The aim is to find the share of Al replaced by B at which the lattice parameter c of AlN (wurtzite) comes to 4.552 Å, within 0.040 Å, using MACE-MPA-0 calculations in MACE 0.3.16. Calculations can be carried out only at the following settings: 0, 12.5, 50, 75 and 100 %.

At 0 %, the first run gives 5.026 Å.

With the first run at the end of the available range and its result too high, all remaining candidates lie on one side. 50 % is tried next and gives 4.557 Å.

Here the result falls within the tolerance, which concludes the search.